## Finding the pressure that gives AlIn7As6P2 (Pm) a target volume per atom

The question here is at which pressure the volume per atom of AlIn7As6P2 (Pm) reaches 26.23 Å³, within 0.10 Å³, and we answer it with PBE calculations in VASP. Because runs can only be done at 0, 2, 4 and 6 GPa, the question has to be settled at one of these settings.

Starting from 0 GPa, the result is 28.00 Å³. Our current value is too high. Physics points the way here: pressure lowers the volume per atom. Following that, we moved to 4 GPa and obtained 26.20 Å³.

With that, the result sits within the tolerance of the target, and the search closes after two runs. By interpolation between the runs, exactly 26.23 Å³ corresponds to about 3.93 GPa.